## Search over biaxial strain in its plane for a specified work function of Nb2PdS6 (single layer)

Target for this series: a work function of 5.859 eV for Nb2PdS6 (single layer), within 0.006 eV, by adjusting the biaxial strain in its plane. Calculations are done with PBEsol in GPAW 26.7.0. The geometries were not relaxed in these calculations but taken from an earlier relaxation with PBE. Calculations could be carried out only at the following settings: 0, +1.2, +2.4 and +3.6 %.

A first calculation was made at 0 %. It gave 5.726 eV. Because the first run was made at the extreme setting and its result was too low, the search can proceed in one direction only. The run at +2.4 % followed and gave 5.799 eV.

A linear estimate from the last two results places the target near +4.4 %. The run at +3.6 %, the closest setting available, gave 5.855 eV. With 5.855 eV at +3.6 %, the target of 5.859 eV is met. The search is complete after three runs.